### Search over strain along [010] under uniaxial stress for a target uniaxial stress in CaLa2TiO6 (P2_1/c)

We run CP2K 2026.2 with LDA at several values of the strain along [010] under uniaxial stress until the uniaxial stress of CaLa2TiO6 (P2_1/c) lies within 0.2 GPa of 1.2 GPa. Runs are possible only at -1.5, -0.75, +0.75 and +1.5 %, and the search therefore stays within this set.

We begin with a run at +1.5 %. It gives 2.3 GPa. So far the value is too high. We know that more stretching needs more tensile stress. The next run therefore uses -0.75 % and returns -1.1 GPa.

A straight line through the last two runs reaches the target at about +0.77 %. The nearest available setting is +0.75 %, and it gives 1.1 GPa. This lies within the tolerance, and the search ends after three runs.